### GaGe2SbTe5 (P3m1): adjusting biaxial strain in the (0001) plane to reach a required in-plane stress

Problem: determine the biaxial strain in the (0001) plane that gives GaGe2SbTe5 (P3m1) an in-plane stress of -1.2 GPa ± 0.1 GPa. Method: rev-vdW-DF2, as run in VASP. Runs can be carried out at -1.6, -0.8, +0.8 and +1.6 %, and at no other setting.

At +1.6 %, the starting point, the result is 1.0 GPa. Result so far: too high. Physical basis for the next step: more stretching needs more tensile stress. Next setting: -0.8 %, giving -0.6 GPa. The last two results, joined by a straight line, meet the target at about -1.70 %. At -1.6 %, the available setting closest to this, the result is -1.2 GPa. This is within the tolerance, so the search ends.